We want the strain along [11-20] under uniaxial stress at which TiGeO4 (P-3m1) has a volume per atom of 23.17 Å³, give or take 0.01 Å³. The runs below use MACE-MPA-0 in MACE. The settings available are 0, +0.75, +1.5 and +2.25 %. No other values can be run.

A first calculation at 0 % comes out at 23.07 Å³. The value so far is too low. Since stretching a crystal usually gives it more volume, the next setting to try is +1.5 %, and that gives 23.14 Å³. The linear estimate through the last two runs is about +2.14 %. Running the nearest setting, +2.25 %, gives 23.17 Å³. That is within the tolerance, so the search stops here.

All of the runs discussed so far, in the sequence they were performed:

| strain (%) | volume per atom (Å³) |
|---|---|
| 0 | 23.07 |
| 1.5 | 23.14 |
| 2.25 | 23.17 |